The biaxial strain in the (001) plane at which the density of Hf2NiPtGe2 (P-4m2) reaches 11.60 g/cm³ within 0.02 g/cm³ is sought. It is determined by PET-MAD-S 1.6 calculations with UPET. Calculations can be carried out only at -1, 0, +1 and +2 %.

At 0 %, a value of 11.73 g/cm³ is obtained.

It is known that stretching a crystal usually lowers its density. With the current value too high, +2 % was therefore chosen next, and 11.50 g/cm³ was obtained.

A linear estimate from the last two runs puts the target near +1.1 %. At +1 %, the closest setting available, 11.61 g/cm³ is obtained.

This is within the tolerance, and the search ends.